For Co2Pt4Ge3 (Amm2), the aim is to locate the biaxial strain in the (001) plane at which the volume per atom equals 14.56 Å³ within 0.01 Å³. The runs below were done with PBE in VASP. Calculations for this entry are available only at -1, -0.5, 0, +0.5 and +1 %.

The opening run is made at 0 % and comes out at 14.60 Å³.

Given that stretching a crystal usually gives it more volume, a result that is too high calls for a move toward -0.5 %. The run there gives 14.56 Å³.

This meets the target of 14.56 Å³ within the tolerance, and the search is complete.